**Screening films that contain bismuth for a given surface energy**

This section looks for a surface energy of 0.92 J/m², within 0.03 J/m², among 13 films that contain bismuth. We compute the surface energy of each candidate separately, with SevenNet-l3i5 in SevenNet.

Earlier calculations give the mean nearest-neighbour distance of each candidate. The table lists these values.

| candidate | crystal structure | film | mean nearest-neighbour distance (Å) |
|---|---|---|---|
| Bi2O3(100) | P2_1/c | 10.8 Å | 2.191 |
| InBiO3(100) | Pnma | 9.1 Å | 2.164 |
| AuBiO3(010) | Ama2 | 13.2 Å | 2.067 |
| Mn2BiSb(11-20) | P-6m2 | 6.3 Å | 2.750 |
| Li5Bi(10-10) | R32 | 7.6 Å | 2.837 |
| InNi2Bi(100) | Pmn2_1 | 6.0 Å | 2.578 |
| CuBi2(101) | I4/mcm | 11.0 Å | 2.737 |
| NiBi(11-20) | NiAs type | 8.2 Å | 2.630 |
| Bi4Te3(11-20) | R-3m | 4.4 Å | 3.019 |
| NaBiTe2(11-20) | R-3m | 4.5 Å | 2.939 |
| Na3Bi(0001) | P6_3/mmc | 9.6 Å | 3.162 |
| NaBiO2(001) | C2/c | 4.8 Å | 2.158 |
| GaBiTeO6(11-20) | P312 | 10.4 Å | 1.963 |

In earlier results for films that contain bismuth, the mean nearest-neighbour distance and the surface energy mostly move in opposite directions. A larger mean nearest-neighbour distance thus points to a lower surface energy. This guides the choice.

First comes CuBi2(101). Its result is 0.29 J/m².

This lies below the target. We therefore try GaBiTeO6(11-20), whose mean nearest-neighbour distance is smaller, at 1.963 Å. Its result is 0.93 J/m².

This crystal meets the target of 0.92 J/m². No more candidates need testing.